### Search among crystals of four elements for a crystal with a specified effective electron mass

Among 13 crystals of four elements, the aim was to find one with an effective electron mass of 0.8 mₑ within 0.1 mₑ. The effective electron mass was calculated for one candidate at a time with RPBE in GPAW. All crystal structures had been relaxed with PBEsol before these calculations. Previously calculated values of the minimum direct gap for the candidates are summarised below.

```
candidate   structure  minimum direct gap (eV)
NbAlSi2O8       I-4m2                      3.6
SiGePbN4   I2_12_12_1                      0.7
Mg2ZnCdO4        P3m1                      1.1
Sr2HfSnO6        I4/m                      4.4
GePbSeS        Pmn2_1                      0.5
Na3AgH4O4          Cm                      1.5
YAlInN3          P2_1                      2.3
Sr2VGaO6        Fm-3m                      1.6
ScAl2B3N6        P31m                      3.7
LiInAsCl          R3m                      1.1
Ba2ZrHfO6       Fm-3m                      3.4
YNbSi2O8        I-4m2                      2.9
NbAgSO2          Ima2                      1.1
```

Earlier results for crystals of four elements showed that those with a larger minimum direct gap mostly had a larger effective electron mass. This guided the choice of candidates. The search began with LiInAsCl, which gave 0.1 mₑ. As the last result was too low, the search moved to a larger minimum direct gap and took YAlInN3 (2.3 eV), giving 0.4 mₑ. A linear estimate from the two most recent results put the target near a minimum direct gap of 3.9 eV. The closest remaining candidate was ScAl2B3N6, with 3.7 eV, which yielded 0.8 mₑ. This crystal was therefore the one sought, and the search ended.